At what biaxial strain in the (100) plane does YBiSeO2 (Cmcm) have a density of 7.896 g/cm³, within 0.020 g/cm³? This is determined by calculation, using PET-OMAD-S in UPET. Only the settings -1.2, 0, +1.2 and +2.4 % are available for calculation.

The first run, at 0 %, gives 7.760 g/cm³.

Because stretching a crystal usually lowers its density, a value that is too low points towards -1.2 %. That setting is run next and yields 7.905 g/cm³. The search is complete after two runs: -1.2 %, with a value of 7.905 g/cm³.